# Looking through crystals that contain hafnium for a target value of density

Question: which of 12 crystals that contain hafnium has a density of 6.868 g/cm³, within 0.200 g/cm³? The density is calculated for one candidate at a time, with PBEsol in Quantum ESPRESSO 7.5.

Candidates with their known mean atomic mass:

```
candidate,mean atomic mass (u)
ZrHfGe2O8 (Amm2),45.2
Hf4TiC5 (Immm),82.2
BaHfAl2O6 (I-42m),46.6
Zr2Hf3CN4 (Immm),78.6
ZrHfSiGeO8 (I-4),41.5
HfCo2 (cubic Laves),98.8
ZrHfV2Re2 (Pmma),124.0
ZrHf4TiN4 (Pm),90.9
Ba2Hf7Se16 (R-3),111.5
HfSi2Ge2C (P3m1),65.3
HfTa2SiC2 (P-3m1),98.7
HfRuSn2O6 (P4/mmm),61.3
```

Earlier results for crystals that contain hafnium show that those with a higher mean atomic mass mostly have a higher density. This guides the choice.

The first calculation, for Hf4TiC5, gives 11.551 g/cm³. Since the value is too high, a crystal with a lower mean atomic mass is chosen next. This is ZrHfGe2O8, with 45.2 u, and it gives 7.157 g/cm³. On a linear estimate, the required mean atomic mass is about 42.8 u. The nearest remaining crystal, ZrHfSiGeO8 with 41.5 u, gives 6.874 g/cm³. Close enough to 6.868 g/cm³, so this crystal is the answer. Stopped after three runs.